For NbVN2 (P3m1), I determine with PBE calculations in VASP the pressure at which the lattice parameter a comes to 3.0970 Å within 0.0020 Å. The settings available to me were 0, 1.5, 3 and 6 GPa, and I have no results in between.

The initial run at 0 GPa gives a value of 3.1072 Å. At this point my result was too high. It is known that pressure usually shortens the lattice parameters, so the next setting I chose was 1.5 GPa, and it yielded 3.0975 Å. This is close enough to 3.0970 Å to meet the tolerance, and I stopped there.